Out of 11 crystals of three elements, I looked for one with an effective electron mass of 0.94 mₑ, within 0.03 mₑ. Each candidate was calculated in turn using PW91 in Quantum ESPRESSO 7.5. All structures had first been relaxed with PBE, and these relaxed structures were then used for the calculations.

The minimum direct gap of each candidate is already known from earlier calculations and is listed in the table below.

| candidate | structure | minimum direct gap (eV) |
|---|---|---|
| Zr2HfO6 | C2 | 4.7 |
| Al4BiSb3 | P-4m2 | 0.7 |
| La4Te3N2 | Pnnm | 0.7 |
| Al2SbAs | R3m | 0.4 |
| TiGeO4 | Pmmm | 1.3 |
| Si4SnC5 | R3m | 2.6 |
| K6HgTe4 | P6_3mc | 1.3 |
| TiSn3O8 | I-42m | 1.8 |
| TiSiC2 | P6_3mc | 1.0 |
| Si4PbC5 | R3m | 1.0 |
| Hf3TiO8 | I-42m | 3.5 |

Earlier results for crystals of three elements show that those with a larger minimum direct gap mostly have a larger effective electron mass, and this was used to guide the choice of candidates. The calculation for K6HgTe4, the first candidate, gives 0.29 mₑ. The result falls short of the target, so Si4SnC5 was chosen for its larger minimum direct gap (2.6 eV). It gives 0.39 mₑ. The value is below the target, so the next candidate has a larger minimum direct gap. This is Hf3TiO8 (3.5 eV), which gives 3.03 mₑ. The search therefore ended without a match. On the basis of the results so far and the rule guiding the search, the crystal being sought should have a minimum direct gap between 2.6 eV and 3.5 eV, yet none of the untried candidates falls within that range. The closest result was that of Si4SnC5, at 0.39 mₑ.